Task: among 9 crystals of space group R3m that contain selenium, find one whose maximum atomic spin moment is 4.2 μB, within 0.1 μB. The maximum atomic spin moment comes from PBE calculations in GPAW, done one at a time.

Previous calculations provide the volume per atom for all candidates:

```
candidate,volume per atom (Å³)
FeAuSe2,24.24
MnZnSe2,24.66
MnCdSe2,27.57
LiCrSeS,17.27
CrAgSe2,21.43
AlMo4Se8,20.87
CrAgSeS,19.93
MgCr4Se8,21.40
Al3Fe3Se4O4,14.49
```

Previous results for crystals of space group R3m that contain selenium suggest a link: a larger volume per atom mostly comes with a larger maximum atomic spin moment. The choice of candidates follows this.

For a start, AlMo4Se8 is taken. Its maximum atomic spin moment is 0.2 μB. The value lies below the target, so the next candidate needs a larger volume per atom. MnCdSe2, with 27.57 Å³, gives 4.2 μB. The result meets the target value 4.2 μB. This crystal is the one sought, found after two runs.